The question addressed here is at which biaxial strain in the (001) plane the band gap of BaSn2PbO6 (Amm2) reaches 0.15 eV, within 0.02 eV, and calculations with Quantum ESPRESSO at the PBEsol level are used to answer it. The crystal structures used here had previously been relaxed with PBE. Because runs can be performed only at 0, +1, +2 and +3 %, the discussion that follows is confined to these settings.

Starting at 0 %, one obtains 0.55 eV. A value that is too high at the very end of the range leaves only the settings on one side to be tried, and the search accordingly moved to +2 %, where the result was 0.27 eV. Linear estimation from the two most recent results places the target near +2.9 %. The closest setting on offer is +3 %, where the result is 0.15 eV. This lies within the tolerance, and the search ended there.